Which of 9 crystals of space group Cm has an effective electron mass of 0.46 mₑ, within 0.06 mₑ? We calculate the effective electron mass with PBE in SIESTA, one candidate at a time. All calculations start from structures relaxed beforehand with r2SCAN.

For each candidate, the minimum direct gap is known from earlier calculations, as shown in the table.

| candidate | minimum direct gap (eV) |
|---|---|
| Hf2Si2SO7 | 3.729 |
| MgGe2SnN4 | 1.467 |
| La3YO6 | 3.968 |
| BaSrHfTiO6 | 2.456 |
| La3AlO6 | 3.218 |
| Y2HfTiO7 | 2.777 |
| Cd2HgSeS2 | 0.511 |
| Al5InSb5As | 0.685 |
| Sc3AlIn3N7 | 1.360 |

Earlier results tell us something useful here: among crystals of space group Cm, the effective electron mass is mostly larger when the minimum direct gap is larger. The choice of candidates follows this trend. First we calculate MgGe2SnN4 and obtain 0.54 mₑ. Since we are above the target, we move to a smaller minimum direct gap and try Sc3AlIn3N7, with a minimum direct gap of 1.360 eV. This gives 0.48 mₑ. We are within the tolerance now, so the search stops here with this crystal after two runs.